**Search over biaxial strain in the (001) plane for a target mean nearest-neighbour distance of LiZnPS4 (I-4)**

Runs with SevenNet-l3i5 in SevenNet were carried out on LiZnPS4 (I-4) to find the biaxial strain in the (001) plane that gives a mean nearest-neighbour distance of 2.153 Å, within 0.001 Å. The choice of setting is confined to -4.5, -3, -1.5 and 0 %, as runs cannot be performed anywhere else.

A first run was made at 0 %, giving 2.162 Å. Because stretching a crystal usually moves its atoms apart, a value that is too high indicates on which side the next setting should lie. The run is therefore made with -3 %. It gives 2.155 Å.

A straight line through the last two runs reaches the target at about -3.9 %. The nearest available setting, -4.5 %, was run next and gave 2.152 Å. The tolerance is met, so the search is ended here.